Target: a minimum optical phonon frequency of 259.5 cm⁻¹ for MgSiN2 (I-42d), within 2.0 cm⁻¹. The biaxial strain in the (001) plane is varied in CHGNet 0.3.0 runs with the chgnet package. Settings are limited to -3.6, -2.4, -1.2 and 0 %.

The search starts at -1.2 %, which gives 236.1 cm⁻¹. The result is too low. To find the direction, a second run is made at -2.4 %, which gives 250.4 cm⁻¹. The linear estimate from the last two runs is about -3.2 %, so the next run is at -3.6 %, the nearest setting: 259.0 cm⁻¹. With this result inside the tolerance, the search is complete.